# Searching films with (110) faces for a given ionisation energy

This search runs through 11 films with (110) faces one by one. It stops at an ionisation energy of 4.552 eV, within 0.100 eV. All calculations use PBE in VASP. The structures were relaxed beforehand with PBEsol.

Earlier calculations give the band gap of each candidate:

| candidate | crystal structure | film | band gap (eV) |
|---|---|---|---|
| GaCuSe2(110) | I-42d | 3.9 Å | 1.9 |
| SiC(110) | zinc blende | 6.2 Å, H-capped | 2.4 |
| TaBiO4(110) | I4_1/amd | 7.9 Å | 3.1 |
| SiGeO4(110) | I4_1md | 4.3 Å | 3.2 |
| TiO2(110) | – | 10 Å, O at the surface | 1.4 |
| CdTe(110) | zinc blende | 9.2 Å | 1.5 |
| Rb2Se3(110) | Cmc2_1 | 18.7 Å | 0.8 |
| BeO(110) | P4_2/mnm | 11.4 Å | 5.4 |
| ZnS(110) | zinc blende | 13.3 Å | 2.4 |
| ZrO2(110) | I4_1/amd | 5.7 Å | 3.9 |
| PbS(110) | rock salt | 12.5 Å | 1.1 |

Earlier results cover films with (110) faces. In these, the ionisation energy is mostly higher where the band gap is larger. The search uses this as a guide.

The search starts with CdTe(110). The result is 5.243 eV.

Too high. Rb2Se3(110), with a smaller band gap of 0.8 eV, comes next. It yields 3.923 eV.

Fitting a straight line to the last two points gives a band gap of about 1.1 eV. PbS(110), at 1.1 eV, is the nearest match left. It yields 4.483 eV.

This crystal meets the target of 4.552 eV. The search stops.